## WMoN2 (Pmm2): adjusting strain along [010] under uniaxial stress to reach a prescribed density

The aim is to find the strain along [010] under uniaxial stress at which the density of WMoN2 (Pmm2) reaches 12.739 g/cm³, within 0.008 g/cm³. This is determined by a series of PBEsol calculations in VASP. Within this study, a crystal can be evaluated at -0.75, 0, +0.75 and +1.5 % only.

The first run, at 0 %, gives 12.754 g/cm³. So far the value is too high. It is known that stretching a crystal usually lowers its density. The search therefore moves to +1.5 %, and the result is 12.671 g/cm³. The target lies between the results at 0 % and +1.5 %, so the next run is made at +0.75 %, between the two. It gives 12.715 g/cm³. The search ends without a setting that satisfies the tolerance. Between the neighbouring settings 0 % and +0.75 % the result passes the target of 12.739 g/cm³, but neither is close enough. The best available is 0 %, at 12.754 g/cm³. Linear interpolation places the target at about +0.29 %.

For reference, all runs discussed so far are collected below, in chronological order.

```json
[
  {"strain (%)": 0, "density (g/cm³)": 12.754},
  {"strain (%)": 1.5, "density (g/cm³)": 12.671},
  {"strain (%)": 0.75, "density (g/cm³)": 12.715}
]
```